## Finding the biaxial strain in the (110) plane that gives GaP (zinc blende) a chosen volume per atom

For GaP (zinc blende), we look for the biaxial strain in the (110) plane that gives a volume per atom of 20.092 Å³, to within 0.060 Å³. Each run is a PET-OMAD-S calculation in UPET 0.3.1. The choice is restricted to -2, -1, 0, +1 and +2 %, since these are the only settings at which a run can be made.

Starting at -2 %, we find 19.567 Å³. So far the value is too low. Physics gives a clear hint here: stretching a crystal usually gives it more volume. Following that hint, we move to -1 % and obtain 19.832 Å³.

A straight line through the last two runs reaches the target at about 0.0 %. The nearest setting available is 0 %, which gives 20.106 Å³. This meets the tolerance, and no further runs are needed.